The question here is which of 11 crystals with the half-Heusler structure has a shear modulus of 32.15 GPa, to within 2.00 GPa. I calculated the shear modulus of the candidates one after another with PET-OMat-S, using UPET 0.3.1.

Table 1 lists the mean nearest-neighbour distance of each candidate, taken from earlier calculations.

| candidate | mean nearest-neighbour distance (Å) |
|---|---|
| VOsSb | 2.64 |
| TaTlPt | 2.74 |
| InCuSn | 2.78 |
| AlGaCu | 2.50 |
| LiGaSi | 2.54 |
| YNiBi | 2.81 |
| CoMoSi | 2.40 |
| VFeP | 2.31 |
| NiPtSi | 2.43 |
| MnCoAs | 2.39 |
| LaNiSb | 2.87 |

I chose candidates using a trend seen in earlier results for crystals with the half-Heusler structure: those with a larger mean nearest-neighbour distance mostly have a lower shear modulus.

The first candidate was NiPtSi, for which I obtained a shear modulus of 40.91 GPa.

The result lies above the target, which calls for a larger mean nearest-neighbour distance. I took AlGaCu, at 2.50 Å, and its calculation gave 31.48 GPa.

This agrees with 32.15 GPa within the tolerance, so no further candidates needed to be examined.